We search 11 crystals that contain silicon for a bulk modulus of 182.80 GPa within 5.00 GPa, calculating each candidate separately with PET-OMAD-S in UPET 0.3.1. Each candidate already has a volume per atom from earlier calculations. The table collects these values.

| candidate | volume per atom (Å³) |
|---|---|
| Y2Al2SiGe (C2/m) | 19.5 |
| Si7C (P-4m2) | 17.2 |
| Sr2Si (Pnma) | 31.9 |
| CdCu2SiSe4 (I-4) | 22.0 |
| TiSiC2 (P3m1) | 11.6 |
| NbW2Si4Ge2 (C2/m) | 14.2 |
| Si4Ge2SnC3 (P3m1) | 15.2 |
| Ir6Si2Ge (P-6) | 14.1 |
| LaYRu4Si4 (Cmmm) | 16.8 |
| La3Si2N3O4 (I-4m2) | 11.9 |
| Cu2HgSiTeSeS2 (Cm) | 21.6 |

In earlier results, crystals that contain silicon whose volume per atom is larger mostly show a bulk modulus that is lower. The choice of candidates relies on this. For La3Si2N3O4, the first candidate, the calculation yields 143.86 GPa. To raise the value, the next candidate is TiSiC2, with a smaller volume per atom of 11.6 Å³. It gives 179.62 GPa. The result falls within the tolerance of the target, so this crystal is the one sought, found after two runs.